The question here was which of the 10 crystals of space group Imma reaches a band gap on the k-point mesh of 1.18 eV to within 0.09 eV. I used PBE+U in VASP and calculated the candidates one after the other. Zero stands for any gap under 0.1 eV.

From earlier calculations, I already knew the formation energy of each candidate. These values are listed here:

\begin{tabular}{lr}
\hline
candidate & formation energy (eV/atom) \\
\hline
K2GaNiF7 & -2.88 \\
RbZnCoF6 & -2.58 \\
CoNiSnO4 & -1.65 \\
RbCoNiF6 & -2.50 \\
Sm2VSbO7 & -3.05 \\
Na2VCdF7 & -2.94 \\
RbZnCrF6 & -2.95 \\
TiCrAg2O4 & -1.69 \\
CsCo2F5 & -2.46 \\
MnCrAg2F7 & -2.38 \\
\hline
\end{tabular}

I chose the next candidate based on earlier results for crystals of space group Imma, where a higher formation energy usually comes with a smaller band gap on the k-point mesh.

I started with RbZnCoF6, which gave 1.38 eV. The value was too high. I therefore picked RbCoNiF6, with a higher formation energy of -2.50 eV/atom, and got 1.34 eV. This was too high, so I chose a crystal with a higher formation energy next: CsCo2F5, whose formation energy is -2.46 eV/atom. It gave 1.28 eV. Since the result was above the target, I moved to a higher formation energy and tried MnCrAg2F7 (-2.38 eV/atom), which gave 1.22 eV. That meets the target of 1.18 eV within the tolerance, so this is the crystal I wanted, found after four runs.